This search covers 9 films that contain scandium. It looks for an ionisation energy of 2.894 eV, within 0.100 eV. Each run is a PW91 calculation in VASP 6.6.1 for a single candidate. The calculations used structures relaxed earlier with PBEsol.

For each candidate, the band gap was calculated earlier. The table below collects these values.

```
candidate         crystal structure                     film  band gap (eV)
Ba9Sc2GaN9(0001)                  –   8 Å, Sc at the surface          0.391
Sc2GeTe2Se2(010)               Imm2                    8.5 Å          0.560
Sc2Al5N7(110)                     –  11 Å, Sc at the surface          1.563
YScN2(010)                     C2/m                    8.3 Å          0.285
Sc2O3(100)                     C2/m                   22.6 Å          3.795
ScAlO3(11-20)                   R3c                   10.1 Å          3.918
ScInN2(11-20)                  P3m1                    7.1 Å          1.345
ScAlN2(010)                    C2/m                    7.6 Å          0.696
Sc2AlN3(100)                 Cmc2_1                    5.3 Å          0.816
```

The choice of candidates relies on earlier results for films that contain scandium. There, the ionisation energy mostly rises with the band gap. Those with a larger band gap mostly have a higher ionisation energy.

The first calculation is for ScInN2(11-20). The result is 4.628 eV. The value lies above the target. So the next candidate should have a smaller band gap. YScN2(010) is chosen, at 0.285 eV. Its result is 2.941 eV. This is the crystal looked for. The search concludes.